At which biaxial strain in the (001) plane does the density of SiGe2Sn3 (Imm2) come to 4.87 g/cm³, within 0.01 g/cm³? PBE calculations in VASP were used to find out. The calculations could be set up at -2, -1, 0, +1 and +2 % and at no other settings.

Run one was done at 0 % and gave 4.98 g/cm³. The last result was too high. The next setting, +2 %, was chosen on the side indicated by the fact that stretching a crystal usually lowers its density. It gave 4.87 g/cm³. That value lay within the tolerance, and the search was closed.